Calculations with VASP at the HSE06 level were carried out candidate by candidate to find which of 11 crystals of 5 elements has a band gap of 3.9 eV within 0.1 eV. The crystal structures used in these calculations had previously been relaxed at the PBEsol level.

The following table lists the mean atomic mass, already known, for each of the candidates.

```
candidate       structure  mean atomic mass (u)
CaHfTiPbO6             Pm                 56.96
Ba2Sr2Mg2P3Cl3         Cm                 58.15
LaTiAlSnO6          F-43m                 42.85
MnIn2AgSe3S            Cm                 82.68
ZnBeGe2As2P2           C2                 53.93
BaCaZrTiO6          F-43m                 41.25
Mg2HgTeSeS             Pm                 81.31
Li2AlGaTe2Se2          P1                 65.47
Li4TaNb2BiO12          C2                 39.77
Na2HgSnSe3S            Cm                 79.28
SrLaTiAlO6          F-43m                 39.74
```

Among crystals of 5 elements, a higher mean atomic mass has mostly gone with a smaller band gap in earlier results, and the choice of candidates is guided by this.

The search starts with SrLaTiAlO6, which yields a band gap of 4.5 eV.

The value lies above the target, and the next candidate, LaTiAlSnO6, has a higher mean atomic mass of 42.85 u. It yields 3.1 eV.

On a linear estimate, the target should be met at a mean atomic mass near 41.07 u. BaCaZrTiO6, with a mean atomic mass of 41.25 u, is the nearest of the remaining crystals and gives 3.9 eV.

Since this lies within the tolerance, this crystal is the one that was looked for, and three runs were needed in all.